Searching over biaxial strain in the (010) plane for a target mean nearest-neighbour distance in GaIn2Sb2As (Imm2)

For GaIn2Sb2As (Imm2) I wanted the biaxial strain in the (010) plane at which the mean nearest-neighbour distance reaches 2.672 Å, within 0.002 Å. I searched for it with PET-OMat-S calculations in UPET 0.3.1. The available settings are 0, +1.2, +2.4 and +3.6 %. No runs are possible between or beyond these values.

I began with a run at +3.6 % and got 2.704 Å. At this point the result was too high. It is known that stretching a crystal usually moves its atoms apart, and that told me which side to search on. The next setting was +1.2 %, with a result of 2.672 Å. Since this lies within the tolerance, no further runs were needed. The search took two runs in total.